Finding the thickness of a film with (0001) faces at which ZnSnO3 (R-3) reaches a target band gap

For ZnSnO3 (R-3), the aim is to find the thickness of a film with (0001) faces at which the band gap comes to 1.73 eV, within 0.04 eV, using PBE calculations in Quantum ESPRESSO. Within this work, runs are possible at 4.8, 9.5, 14.3 and 19.1 Å and at no other settings.

With 9.5 Å as the first setting, the result is 1.97 eV. One run does not reveal in which direction a lower value lies, so a second run is made at 19.1 Å. The result is 1.60 eV. The target lies between the results at 9.5 Å and 19.1 Å, so the next run is at 14.3 Å, between the two. It gives 1.72 eV. With this value inside the tolerance, the search is complete after three runs.